This section finds the biaxial strain in the (0001) plane at which ZnAl (R-3m) has a mean nearest-neighbour distance of 2.7230 Å, within 0.0008 Å. The runs use PBE+D3 in CP2K. The available runs are limited to 0, +1, +2 and +3 %.

The first run, at 0 %, gives 2.7385 Å. Too high a result at the end of the range leaves only one direction open. The first run gave such a result. The next run therefore uses +1 %. It yields 2.7344 Å. A straight line through the last two runs reaches the target at about +3.8 %. The nearest setting available is +3 %. It gives 2.7227 Å. The target is met at +3 %, with 2.7227 Å. In total, three runs were made.